### Screening sheets that contain sulfur for a specified electron affinity

One candidate at a time, the electron affinity of 8 sheets that contain sulfur is calculated with SCAN in VASP until one comes to 5.31 eV, within 0.05 eV. The structures used here come from an earlier relaxation with r2SCAN+D3(BJ). From earlier calculations, the band gap values are as follows.

```json
[
  {"candidate": "WS2", "form": "single layer", "band gap (eV)": 1.926},
  {"candidate": "In2SeS", "form": "single layer", "band gap (eV)": 2.058},
  {"candidate": "Sb2S2O", "form": "single layer", "band gap (eV)": 2.175},
  {"candidate": "Zr2PtSnS8", "form": "single layer", "band gap (eV)": 1.288},
  {"candidate": "W2MoS6", "form": "single layer", "band gap (eV)": 1.802},
  {"candidate": "HfPt2S6", "form": "2 layers", "band gap (eV)": 1.629},
  {"candidate": "Bi2S3", "form": "parallel, S over a deeper S", "band gap (eV)": 1.047},
  {"candidate": "Bi2Sb2Te5S", "form": "2 layers", "band gap (eV)": 0.527}
]
```

Trend from earlier results, limited to sheets that contain sulfur: larger band gap, mostly smaller electron affinity. Candidates are picked accordingly. Run 1 is HfPt2S6. Its electron affinity is 4.72 eV. To bring the value up, Bi2S3 is taken next, with a smaller band gap of 1.047 eV. It gives 5.32 eV. This is the crystal sought, and the search ends.